The problem is to find the biaxial strain in the (100) plane at which the mean nearest-neighbour distance of FeCo2NiB4 (Pm) reaches 1.9212 Å, within 0.0020 Å. Calculations with PBE in VASP are used to answer it. The search is restricted to the settings at which runs can be performed, namely -4.5, -3, -1.5 and 0 %.

A first calculation at −1.5 % gives a value of 1.9507 Å. As the value found so far is too high and stretching a crystal usually moves its atoms apart, the search continues with −4.5 %. The result at this setting is 1.9200 Å.

The result is within the tolerance, so the target of 1.9212 Å is met and no further runs are needed. If the value is taken to vary linearly between the runs, the target of 1.9212 Å itself corresponds to about −4.38 %.